We seek the biaxial strain in the (0001) plane at which AlInSbN (R3m) has a strain normal to the plane of 0.7 %, to within 0.2 %, and we use LDA in VASP 6.6.1 to find it. The setting must come from the list -2, -1, +1 and +2 %, as these are the only values at which a run is possible.

At +2 %, the starting point, the calculation yields -1.4 %. So far the value is too low. Given that a crystal that is stretched in a plane usually gets thinner across it, the search turns to -1 %, where the calculation yields 0.8 %. With this value inside the tolerance, the search stops. It takes two runs in all. An interpolation between the runs puts the exact value of 0.7 % near -0.86 %.